This search looks for a bulk modulus of 91.1 GPa, within 4.0 GPa, among 16 crystals that contain magnesium. Each candidate is calculated in turn, using WC in SIESTA. Earlier calculations give the mean nearest-neighbour distance of every candidate. The values are listed below.

```
candidate           structure  mean nearest-neighbour distance (Å)
Mg3HgF8                  C2/m                               2.0287
MgAlSi                 P4/nmm                               2.6445
Mg4SiGe                P4/mmm                               2.7577
MgHgSe2                  P3m1                               2.6244
MgZnSe2                Pmn2_1                               2.4927
MgO               zinc blende                               1.9943
Mg3ZnO4                  R-3m                               2.1160
MgAuF3       cubic perovskite                               2.1334
MgGeN2                    R3m                               1.8943
MgZn2Se3                I-4m2                               2.4885
MgZnO2                 Pmn2_1                               1.9534
Mg3Sn2As2O2            I4/mmm                               2.4625
Mg5Cd3Se8                P222                               2.5888
MgS                  wurtzite                               2.4644
MgZnO2                   R-3m                               2.1156
MgZnO2                   P3m1                               1.9779
```

Among crystals that contain magnesium, a larger mean nearest-neighbour distance mostly goes with a lower bulk modulus. Earlier results show this, and the search uses it.

We start with MgAlSi. It gives 65.1 GPa.

This is too low. So a crystal with a smaller mean nearest-neighbour distance is next: MgS, with 2.4644 Å. It gives 55.4 GPa.

The result for MgS moved away from the target, against the rule of thumb. So mean nearest-neighbour distance is not all that counts. The search goes on. Since the value is too low, we move to MgAuF3, which has a smaller mean nearest-neighbour distance (2.1334 Å). The result is 93.3 GPa.

This crystal is the match. The search took three runs.